## Tuning the maximum zone-centre phonon frequency without LO shift of KLiTe (P4/nmm) by varying the biaxial strain in the (001) plane

For KLiTe (P4/nmm), the biaxial strain in the (001) plane was varied to bring the maximum zone-centre phonon frequency without LO shift to 319.9 cm⁻¹, within 1.0 cm⁻¹. Each run was a PBE calculation in GPAW. Runs were possible only at the settings -2, -1, 0, +1 and +2 %, so the calculations were limited to these values.

The search began at 0 %, with a result of 324.8 cm⁻¹.

The value was above the target. Since one run could not show the direction, a second run was made at -1 %, which gave 329.6 cm⁻¹.

A linear estimate based on the last two runs gave about +1.0 %. The run at the nearest available setting, +1 %, gave 320.0 cm⁻¹.

Since this lay within the tolerance, no further runs were needed, and three runs had been made in total.